Calculations with r2SCAN, run in GPAW 26.7.0, can tell us at which shear strain between [1-100] and [0001] the mean nearest-neighbour distance of Ru (hcp) comes to 2.6150 Å, within a tolerance of 0.0020 Å. The calculations can only be carried out at a fixed set of settings, namely 0, +1.12, +2.25 and +3.38 %.

A first calculation at +1.12 % yields 2.6300 Å. The value is above the target, but from one run we cannot yet tell which way the setting should change. A second run at +2.25 % gives 2.6163 Å. With this, the target of 2.6150 Å is met within the tolerance, and no further runs are needed.